A target minimum direct gap among crystals of space group C2

Below, 11 crystals of space group C2 are examined one at a time until one has a minimum direct gap within 0.070 eV of 1.309 eV. Each minimum direct gap is calculated with r2SCAN+D3(BJ) in VASP.

The following table lists the known mean atomic mass of each candidate.

\begin{tabular}{lr}
\hline
candidate & mean atomic mass (u) \\
\hline
K2Hg3Sn2S8 & 78.26 \\
K2Hg3Pb2S8 & 90.06 \\
K2Hg3Si2S8 & 66.17 \\
AgSbP2Se6 & 76.54 \\
NbI2O & 90.68 \\
ZrTiI8 & 115.43 \\
CuSbP2Se6 & 72.11 \\
Si2CO6 & 18.24 \\
BiSbTe2Se & 132.98 \\
K2Hg3Ge2S8 & 72.11 \\
Si3GeC2O4 & 24.49 \\
\hline
\end{tabular}

For crystals of space group C2, earlier results suggest that a higher mean atomic mass usually comes with a smaller minimum direct gap, and the search follows this.

First we calculate K2Hg3Ge2S8, which gives 2.318 eV.

Since the result exceeds the target, the next choice is K2Hg3Pb2S8, whose mean atomic mass of 90.06 u is higher. It yields 1.344 eV.

So this is the crystal that was looked for, and no further candidates need to be checked.